This section describes a search among 11 crystals of space group Amm2 for a maximum zone-centre phonon frequency without LO shift of 124 cm⁻¹, allowing 20 cm⁻¹. Candidates are calculated one at a time with MACE-MPA-0 in MACE. We begin from the mean nearest-neighbour distance of the candidates, taken from earlier calculations and given in the table that follows.

```
candidate    mean nearest-neighbour distance (Å)
CrNi2B3                                   1.9510
Ta3CoPd2Ge3                               2.4954
Sr2NbSbO6                                 2.0850
ScTiPt2                                   2.6646
BaZr2PbO6                                 2.1923
NbInPb2O6                                 2.0613
Ba8Pb2AsP                                 3.4211
Fe3Pd2Re3                                 2.6429
In3Ni5AgAu7                               2.6755
Mn5Ir2Mo                                  2.5408
AlGa3Sb2P2                                2.4733
```

We know from earlier results that, within crystals of space group Amm2, a larger mean nearest-neighbour distance usually comes with a lower maximum zone-centre phonon frequency without LO shift, and we let this guide the choice.

The search opens with Sr2NbSbO6, which gives 761 cm⁻¹.

We are above the target, so a crystal with a larger mean nearest-neighbour distance comes next. For Ba8Pb2AsP, with 3.4211 Å, the value is 131 cm⁻¹.

This value lies within the tolerance of the target, so this crystal is the one we were looking for.